At which share of Pt replaced by Au does the density of states near the Fermi level of Pt (fcc) come to 0.33 states/eV per atom, within 0.05 states/eV per atom? We settle this by calculations with PBE in ABINIT 10.8.3. Calculations are available only at the following settings: 0, 25, 75 and 100 %.

Starting at 0 %, the result is 1.56 states/eV per atom. Starting at the limit of the range, the first run gave too high a value. The remaining settings all lie on one side of it. Of these, 25 % comes next. Its run gives 1.10 states/eV per atom. A linear estimate from the last two points puts the target near 67 %, so we run at 75 %, the closest setting, and obtain 0.46 states/eV per atom. The last step went the right way but not far enough, so we go on to 100 %, which gives 0.33 states/eV per atom. Since this agrees with 0.33 states/eV per atom within the tolerance, the search is complete after four runs.